### Selecting among crystals of space group P4mm by mean nearest-neighbour distance

The search covers 10 crystals of space group P4mm for a mean nearest-neighbour distance of 2.0957 Å ± 0.0200 Å. Each candidate is calculated separately with PBEsol in GPAW. Candidates and their mean atomic mass, known beforehand:

| candidate | mean atomic mass (u) |
|---|---|
| BaTiO3 | 46.6 |
| Ta3SbS10 | 70.4 |
| Ti2Nb2Cu5Ag | 70.7 |
| SrTiO3 | 36.7 |
| W3MoSe12 | 99.7 |
| W3MoS12 | 64.5 |
| W3MoO12 | 52.5 |
| MgCu | 43.9 |
| Li2PbSbP | 74.8 |
| In5CuAgSn | 108.0 |

The choice is guided by earlier results for crystals of space group P4mm: where the mean atomic mass is higher, the mean nearest-neighbour distance is mostly larger as well.

1. In5CuAgSn is calculated first and gives 2.9641 Å.
2. BaTiO3 follows, chosen for its lower mean atomic mass of 46.6 u. Result: 2.0915 Å.

That meets the target within the tolerance. This crystal is the one sought, and the search ends here.